# A survey of crystals that contain nickel in pursuit of a target volume per atom

Calculations with PBEsol in VASP 6.6.1 are used to identify which of 8 crystals that contain nickel reaches a volume per atom of 18.484 Å³, within 0.080 Å³. The candidates are treated one at a time. As a guide, the following table gives the mean atomic mass of each crystal, already known.

```
candidate	structure	mean atomic mass (u)
InNi3Cu3Bi	Pm	86.31
Fe6Ni2As3P	Pm	59.02
TiNi8Si6Ge	R3	47.41
CoNiCu3Pt	P3m1	83.89
ScAl2Ni3	P-3m1	45.83
In3Ni3Sn2	Pm	94.74
Ni3Sb	Pmmn	74.46
LaNi5	P6/mmm	72.06
```

The choice of candidates is guided by a trend seen in earlier results for crystals that contain nickel, in which a higher mean atomic mass is mostly accompanied by a larger volume per atom.

The first calculation, for CoNiCu3Pt, yields 11.896 Å³. With the value below the target, In3Ni3Sn2 is chosen for its higher mean atomic mass of 94.74 u. Its result is 18.478 Å³. This crystal fulfils the requirement, and no further candidates need to be examined.